The question is at which biaxial strain in the (100) plane the strain normal to the plane of Tb2BiO2 (I4/mmm) reaches −2.113 %, within 0.200 %. Calculations with PBE in VASP 6.6.1 are used to answer it. Runs can be carried out at -3, -1.5, +1.5 and +3 %, and at no other setting.

A first run at −3 % gives 2.334 %. So far the value is too high. The relevant fact is that a crystal that is stretched in a plane usually gets thinner across it. Accordingly, −1.5 % is tried next. Its result is 1.116 %. A linear estimate based on the two most recent runs gives about +2.5 %. The nearest setting available is +3 %, and the result there is −2.015 %. This meets the target of −2.113 % within the tolerance. Three runs were needed in total.